## Tuning the minimum direct gap of BeF2 (P3_121) by thickness of a film with (0001) faces

Task: find the thickness of a film with (0001) faces at which BeF2 (P3_121) has a minimum direct gap of 8.06 eV ± 0.01 eV, using r2SCAN in VASP. No setting other than 5.3, 7, 8.8 and 10.6 Å can be run.

The run at 8.8 Å comes first and returns 8.03 eV.

The value falls short of the target. To find the direction, a second run is made at 7 Å. It gives 8.06 eV. The result is close enough to 8.06 eV, and the search ends here.